Solving for the pressure at which CaLi2SiO4 (I-42m) reaches a target density

At which pressure does the density of CaLi2SiO4 (I-42m) come to 3.03 g/cm³, within 0.01 g/cm³? We answer this with rigid-ion Morse calculations in LAMMPS 22 Jul 2025. We can run the calculation at 0, 2.5, 5, 7.5 and 10 GPa, and at no other setting.

A run at 0 GPa comes first. It returns 2.90 g/cm³. The value so far is too low. We know that pressure raises the density. The next setting is therefore 2.5 GPa. It gives 2.97 g/cm³. A linear estimate puts the target at about 4.6 GPa. The closest setting we can use is 5 GPa. This yields 3.03 g/cm³. This is within the tolerance. The search ends.

The next table gives each run from this solution in sequence.

| pressure (GPa) | density (g/cm³) |
|---|---|
| 0 | 2.90 |
| 2.5 | 2.97 |
| 5 | 3.03 |